We sought, among 10 crystals that contain europium, a crystal with a volume per atom of 12.91 Å³ to within 0.50 Å³. Candidates were calculated one after another with PBEsol using the unnamed code.

The following table gives the known mean atomic mass of each candidate.

<table>
<tr><th>candidate</th><th>structure</th><th>mean atomic mass (u)</th></tr>
<tr><td>Eu3Zn6As5P</td><td>P31m</td><td>83.6</td></tr>
<tr><td>EuAlGe</td><td>P-6m2</td><td>83.9</td></tr>
<tr><td>EuB6</td><td>Pm-3m</td><td>31.0</td></tr>
<tr><td>EuZn2As2</td><td>P-3m1</td><td>86.5</td></tr>
<tr><td>Eu6ZnIn</td><td>P-6m2</td><td>136.5</td></tr>
<tr><td>La3Eu3Ga2O10</td><td>Fmm2</td><td>65.1</td></tr>
<tr><td>EuAl2GaAs</td><td>P3m1</td><td>70.1</td></tr>
<tr><td>Eu4As2O</td><td>I4/mmm</td><td>110.5</td></tr>
<tr><td>Ca2Eu2As2O</td><td>I4/mmm</td><td>78.6</td></tr>
<tr><td>EuAlPtGe2</td><td>Imm2</td><td>103.9</td></tr>
</table>

For crystals that contain europium, earlier results indicate that the volume per atom is mostly larger where the mean atomic mass is higher. The search made use of this relation.

The calculation for EuZn2As2, taken first, gives 20.78 Å³. The value lies above the target. The next candidate, EuB6, has a lower mean atomic mass of 31.0 u and gives 10.04 Å³. To raise the result, we selected a crystal with a higher mean atomic mass: La3Eu3Ga2O10, at 65.1 u. Its calculation yields 14.06 Å³. With the target set at 12.91 Å³, the search did not yield a matching crystal. The rule applied throughout, together with the results obtained, constrains the mean atomic mass of the wanted crystal to lie between 31.0 u and 65.1 u. None of the candidates not yet examined falls in this window, and the best approximation remains La3Eu3Ga2O10, with 14.06 Å³.